At what biaxial strain in the (11-20) plane does Zn3HgTe4 (P3m1) reach a density of 6.327 g/cm³, within 0.020 g/cm³? Calculations with r2SCAN in VASP can answer that, as follows. Of all the settings one might want, only -1.5, 0, +1.5 and +3 % can actually be computed.

I started at +1.5 %, which gives 6.114 g/cm³. The value so far is too low. Since stretching a crystal usually lowers its density, the next setting to try is -1.5 %, which gives 6.334 g/cm³. That is within tolerance of the target, so the search stops here.